At which biaxial strain in the (0001) plane does the mean nearest-neighbour distance of La2ScAlO6 (R-3) come to 2.046 Å, within 0.002 Å? This is determined with SCAN in VASP. Calculations are available for -1.6, -0.8, 0, +0.8 and +1.6 % only.

A first run at +0.8 % gives 2.036 Å. The result is too low, and stretching a crystal usually moves its atoms apart. The next setting is therefore +1.6 %, for which 2.046 Å is obtained. The target of 2.046 Å is met within the tolerance, and the search is stopped.